### Locating a required density among crystals that contain magnesium

Aim: to find which of 12 crystals that contain magnesium has a density of 2.04 g/cm³, within 0.20 g/cm³. The density is calculated with PBE in the unnamed code, one candidate at a time. For each candidate the mean atomic mass is known in advance. The table gives these values.

| candidate | mean atomic mass (u) |
|---|---|
| Mg2ZnCd9S6O6 (P1) | 58.92 |
| MgZn2S3 (P31m) | 41.87 |
| Mg5O (P-3m1) | 22.92 |
| Mg3ZnS4 (I-42m) | 33.32 |
| Mg2H3 (P6/mmm) | 10.33 |
| MgW (Cmmm) | 104.07 |
| Mg3Cd2Te3 (Pm-3m) | 85.07 |
| Mg2ZnO3 (Immm) | 27.00 |
| Mg3Re (Cu3Au type) | 64.78 |
| MgZr2H6 (P-3m1) | 23.64 |
| Mg3ZnC (Pm-3m) | 30.06 |
| Mg3CdSe4 (Pmn2_1) | 62.65 |

Within crystals that contain magnesium, the mean atomic mass and the density have so far tended to rise together, those with a higher mean atomic mass mostly having a higher density. This informs the selection.

The search starts with Mg3ZnS4, which gives 2.48 g/cm³.

The result exceeds the target. The next candidate therefore has a lower mean atomic mass: Mg2ZnO3 (27.00 u), which gives 4.58 g/cm³.

Mg2ZnO3 does not follow the working rule: its result lies further from the target. The mean atomic mass cannot be the whole story, so the search proceeds. Since the value lies above the target, Mg2H3 is chosen for its lower mean atomic mass of 10.33 u. Its result is 1.52 g/cm³.

On a linear estimate the target corresponds to a mean atomic mass of about 13.16 u. Among those left, Mg5O lies closest with 22.92 u. Its result is 2.08 g/cm³.

That identifies the crystal in question, and the search stops here.